Among 11 crystals of space group P3m1, I searched for the one whose transverse speed of sound is 2.4 km/s, with a tolerance of 0.1 km/s. I calculated the transverse speed of sound for each candidate in turn using MACE-MPA-0 in MACE.

The following table shows the mean nearest-neighbour distance of the candidates, as known from earlier calculations.

| candidate | mean nearest-neighbour distance (Å) |
|---|---|
| HfTiVN3 | 2.1320 |
| NbVN | 2.0619 |
| CdHgTeSe | 2.7643 |
| VMnAsP | 2.3606 |
| CuIr | 2.6013 |
| VW2Mo3C6 | 2.1675 |
| MgHfN2 | 2.0871 |
| CoNiCu3Pt | 2.5281 |
| GaIn3As4 | 2.6114 |
| TaSi3C4 | 1.9381 |
| TiCo6Si3Ge3 | 2.3917 |

For crystals of space group P3m1, earlier results suggest that the transverse speed of sound is mostly lower when the mean nearest-neighbour distance is larger. I used this rule to pick candidates. For TaSi3C4, the first candidate, I got a transverse speed of sound of 4.3 km/s. To bring the result down, I went to TiCo6Si3Ge3, which has a larger mean nearest-neighbour distance (2.3917 Å). Its result was 3.6 km/s. The value was too high. I therefore picked CdHgTeSe, with a larger mean nearest-neighbour distance of 2.7643 Å, and got 1.4 km/s. A straight line through the last two results puts the target at a mean nearest-neighbour distance of about 2.5949 Å. Of the candidates left, CuIr (2.6013 Å) comes nearest, and it gave 2.5 km/s. So this is the crystal I was searching for, and I stopped at this point.